Searching crystals that contain indium for a given bulk modulus

To find which of 12 crystals that contain indium reaches a bulk modulus of 192.45 GPa (within 6.00 GPa), I calculated candidates one after the other using PET-OMAD-S in UPET.

From calculations done before, the formation energy of each candidate is as follows:

| candidate | formation energy (eV/atom) |
|---|---|
| Sc4InN5 (C2/m) | −1.626 |
| InPt2Sb (Pmn2_1) | −0.422 |
| YSc2InN4 (Cmme) | −1.419 |
| ScInN2 (P4/nmm) | −0.938 |
| AlIn5N6 (P3m1) | −0.201 |
| Sc3GaIn3N7 (R3m) | −0.827 |
| In2CdSe4 (I-4) | −0.536 |
| AlGa2InAs4 (Cm) | −0.299 |
| InBAs2 (R3m) | 0.255 |
| InB5P6 (Cm) | −0.172 |
| Al2In2BiSbAs2 (Pmm2) | −0.118 |
| AlIn4SbAsP3 (P1) | −0.218 |

For crystals that contain indium, previous results suggest that the formation energy and the bulk modulus mostly move in opposite directions. Candidates with a higher formation energy should therefore have a lower bulk modulus, and I chose on that basis. In2CdSe4 came first and gave 28.42 GPa. Too low, so I picked YSc2InN4, whose formation energy of −1.419 eV/atom is lower. Its result was 179.57 GPa. Going by a straight line through the last two results, a formation energy of about −1.494 eV/atom should hit the target. That made Sc4InN5, with −1.626 eV/atom, the next choice, and it gave 194.94 GPa. That matches the target of 192.45 GPa, so the search among the crystals ended here after three runs.